**Screening crystals of space group Pm that contain nitrogen for a target density**

Which of 14 crystals of space group Pm that contain nitrogen reaches a density of 4.778 g/cm³ within 0.100 g/cm³? We answer this by calculating each candidate in turn with MACE-MPA-0+D3(BJ) in MACE.

The following table lists the mean atomic mass, known beforehand for every candidate.

```
candidate	mean atomic mass (u)
HfSi4GeN8	33.97
Si2Ge3SnN8	36.06
HfZnAl2N4	44.23
Si3Ge2SnN8	32.88
Si3Ge3N8	29.59
Ti3Si3N8	24.28
ZrSi2GeSn2N8	40.68
Al2GaBN4	23.82
ZnAl6SiN8	22.96
Hf3Si3N8	52.27
Si2GeN4	26.40
Na2C2SN2O	18.26
ZnAl2SnN4	36.76
Rb2Se2SN2O3	43.69
```

The search draws on earlier results for crystals of space group Pm that contain nitrogen, in which the density is mostly higher where the mean atomic mass is higher.

1. Our first calculation, on ZrSi2GeSn2N8, returns 4.962 g/cm³.
2. Since the value lies above the target, we choose a lower mean atomic mass and calculate ZnAl2SnN4 (36.76 u), which gives 5.043 g/cm³.
3. The result for ZnAl2SnN4 moves away from the target, against the rule of thumb, so the mean atomic mass is not all that counts. The search goes on. Since the value lies above the target, we choose a lower mean atomic mass and calculate HfSi4GeN8 (33.97 u), which gives 4.842 g/cm³.

This crystal meets 4.778 g/cm³, and the search concludes.